Candidate search for a given mean nearest-neighbour distance among crystals of the CdI2 type

Among 8 crystals of the CdI2 type, one with a mean nearest-neighbour distance of 2.5549 Å ± 0.0200 Å is sought. Each candidate is calculated in turn, using r2SCAN in the unnamed plane-wave code. Candidates and their known mean atomic mass:

```
candidate,mean atomic mass (u)
NbRe2,155.1
Ti2O,37.2
In2Ni,96.1
PdTe2,120.5
Ti2N,36.6
CuSn2,100.3
Ag2Pt,136.9
Ti2C,35.9
```

For crystals of the CdI2 type, earlier results indicate that mean atomic masses and mean nearest-neighbour distances mostly rise together. Candidates are chosen accordingly. Candidate 1, PdTe2: mean nearest-neighbour distance 2.7188 Å. Too high. Next is CuSn2, with the lower mean atomic mass of 100.3 u, giving 2.6800 Å. Above target. In2Ni, whose mean atomic mass is lower at 96.1 u, gives 2.6359 Å. A candidate with a lower mean atomic mass should bring the value down. The next one is Ti2O, whose mean atomic mass is 37.2 u, and it gives 2.1392 Å. Outcome: no match. Expected mean atomic mass: 37.2 u to 96.1 u, based on results to date and the rule guiding the search. Untried candidates in this interval: none. Closest: In2Ni, at 2.6359 Å. Total: four runs.